## Target electron affinity: a search among films that contain iodine

This memo tracks a search through 15 films that contain iodine for an electron affinity of 3.10 eV, within 0.10 eV. Each candidate is run separately with HSE06@PBE in GPAW. The crystal structures had been relaxed beforehand with PBEsol.

Here is the band gap of each candidate, taken from earlier calculations:

```
candidate          crystal structure                     film  band gap (eV)
Cs2ZrI6(111)                   Fm-3m                    6.7 Å            3.2
Cs3I2Br(110)                  P4/mmm                   12.5 Å            4.6
PbI2(001)                     rutile                   11.8 Å            2.5
Rb3I2Br(110)                  P4/mmm                    6.0 Å            4.3
AlGaAg2As2I2(100)                 C2                    6.1 Å            1.8
K2Tl3I5(110)                       –   15 Å, K at the surface            2.4
KInI2(010)                         –   12 Å, K at the surface            1.8
CsTlICl(110)                    P4mm                   10.2 Å            3.4
BaSrI2F2(010)                 P2_1/m                    9.1 Å            5.2
Rb2Tl3I5(110)                      –  15 Å, Rb at the surface            2.4
Cs2TeI6(111)                   Fm-3m                   13.4 Å            2.0
Mg3H2I2Cl2(100)                    –    7 Å, I at the surface            3.4
Sn2IF3(110)                     Cmcm                    8.1 Å            3.5
Sr2MgH5I(10-10)                    –    9 Å, I at the surface            3.0
BiSI(010)                       Pnma                    4.2 Å            3.0
```

The choice is guided by earlier results for films that contain iodine, where a larger band gap usually came with a smaller electron affinity.

First up is CsTlICl(110), with an electron affinity of 1.87 eV. Since the value is too low, we try Cs2TeI6(111), which has a smaller band gap of 2.0 eV. Result: 4.08 eV. A linear estimate from the last two points lands at about 2.6 eV for band gap. The closest remaining candidate is PbI2(001) (2.5 eV), which gives 3.73 eV. Above target, so on to Cs2ZrI6(111), where the band gap is larger (3.2 eV). It gives 3.05 eV. That matches the target of 3.10 eV, and the search ends with this crystal.